Task: find the strain along [001] under uniaxial stress at which the volume per atom of PaNa3F8 (I4/mmm) reaches 13.686 Å³, within 0.020 Å³. Calculations use PBEsol in the unnamed plane-wave code. No settings other than -1.2, 0, +1.2 and +2.4 % can be run.

Run 1 at 0 %: 13.466 Å³.
Status: the value is too low. It is known that stretching a crystal usually gives it more volume. Setting +1.2 % lies on the side this indicates, and its result is 13.571 Å³.
A straight line through the two latest points meets the target near +2.5 %, so +2.4 % is chosen. Result: 13.680 Å³.
This agrees with the target within tolerance, which ends the search.